**Matching a wanted ionisation energy within a set of films that contain strontium**

The target is an ionisation energy of 3.762 eV, within 0.080 eV. There are 12 films that contain strontium to choose from. Each is calculated in turn with PBEsol in the unnamed plane-wave code. Earlier calculations give the band gap of each candidate. The table lists these values.

| candidate | crystal structure | film | band gap (eV) |
|---|---|---|---|
| SrSnS2(010) | P2_1/c | 5.8 Å | 1.5 |
| SrZnCdAs2(11-20) | P3m1 | 4.3 Å | 1.1 |
| SrSO3(010) | P2_1/m | 13.1 Å | 3.8 |
| Sr2MgB2S6(100) | C2/m | 9.7 Å | 1.6 |
| Sr2ZrHfO6(100) | I4/m | 8.6 Å | 3.7 |
| SrAlGaS4(101) | P4/nbm | 9.2 Å | 2.4 |
| SrCoGe2O6(001) | C2/c | 10.5 Å | 0.3 |
| SrCaSb(100) | I4/mmm | 4.8 Å | 0.3 |
| Sr2ZnCu2S2O2(100) | I4/mmm | 6.0 Å | 0.4 |
| Sr2TiO4(100) | I4/mmm | 9.7 Å | 1.9 |
| SrTiO3(100) | I4/mcm | 5.5 Å | 3.2 |
| Sr5TeSe4(001) | I4/m | 9.4 Å | 2.1 |

We choose candidates using a trend in earlier results for films that contain strontium. In these, the ionisation energy is mostly higher when the band gap is larger.

We start with SrTiO3(100), which gives 5.561 eV.

Since the value is too high, we move to a smaller band gap. The candidate is SrZnCdAs2(11-20) (1.1 eV), which gives 4.344 eV.

This is too high, so the next candidate has a smaller band gap: Sr2ZnCu2S2O2(100), with 0.4 eV. It gives 3.821 eV.

This crystal is the one we looked for. The search ends here.